**Search over pressure for the shortest interatomic distance of PtSe2 (2H-MoS2 type)**

PtSe2 (2H-MoS2 type): the pressure that gives a shortest interatomic distance of 2.557 Å within 0.001 Å is sought. Each run uses r2SCAN+rVV10 in the unnamed plane-wave code. Runs are possible only at -2, -1, 0, 1.8, 4.2, 9, 18, 30, 45 and 60 GPa.

Run 1: 0 GPa, result 2.554 Å. Current result: too low. Because pressure usually brings the atoms closer together, -2 GPa is the setting to try next. The run gives 2.560 Å. Drawing a line through the last two results gives about -1.0 GPa. At -1 GPa the result is 2.557 Å. The target is met within tolerance after three runs. No further runs.